Goal: find which of 10 crystals of four elements has a density of 4.25 g/cm³, within 0.20 g/cm³. The density is calculated for one candidate at a time with MACE-MPA-0 in MACE. Candidates with their known mean atomic mass:

\begin{tabular}{lr}
\hline
candidate & mean atomic mass (u) \\
\hline
Cd3Hg3Te5S (Pmmm) & 134.1 \\
HfTa3NbC5 (Cm) & 87.4 \\
ScAl2GaO6 (Pm) & 26.5 \\
AlInSb2N4 (P3m1) & 55.2 \\
La2TiFeO6 (P4/mmm) & 47.8 \\
ZrTaNb5N7 (Cm) & 59.6 \\
K2TiSb2S6 (P-3) & 51.1 \\
YScNb2O8 (I-4) & 37.3 \\
Mg2InCuSe4 (P1) & 67.9 \\
BaSc2B2O7 (R32) & 30.1 \\
\hline
\end{tabular}

The choice follows earlier results for crystals of four elements: those with a higher mean atomic mass mostly have a higher density as well.

1. The search begins with La2TiFeO6, whose density is 6.42 g/cm³.
2. That is too high, so the next candidate should have a lower mean atomic mass: ScAl2GaO6, with 26.5 u, which gives 4.06 g/cm³.

That matches the target of 4.25 g/cm³ within the tolerance. Search done after two runs.